Finding a crystal with a wanted volume per atom among crystals of space group Pm that contain lead

A volume per atom of 26.6 Å³, within 0.8 Å³, is wanted from one of 9 crystals of space group Pm that contain lead. Calculations with SevenNet-l3i5 in SevenNet test the candidates one after another. The mean atomic mass is already known for each candidate.

| candidate | mean atomic mass (u) |
|---|---|
| Cd3PbTe2Se2 | 119.70 |
| ZrNb2Pb3O9 | 69.51 |
| Mg3PbTe2Se2 | 86.66 |
| Si5Sn2Pb | 73.13 |
| Zn3PbTe2Se2 | 102.06 |
| SrZrHfPbO6 | 66.05 |
| Hg3PbTe2Se2 | 152.76 |
| SrPbS2O6 | 45.49 |
| HfSi3Pb2N8 | 56.37 |

Among crystals of space group Pm that contain lead, those with a higher mean atomic mass mostly have a larger volume per atom, according to earlier results. The search follows this. We start with Mg3PbTe2Se2, which gives 33.8 Å³. The result exceeds the target, so a lower mean atomic mass is needed. SrZrHfPbO6 has 66.05 u and gives 14.7 Å³. A straight line through the last two results puts the target at a mean atomic mass of about 78.89 u. The closest remaining candidate is Si5Sn2Pb, at 73.13 u. It gives 27.1 Å³. That matches the target of 26.6 Å³. The search ends here.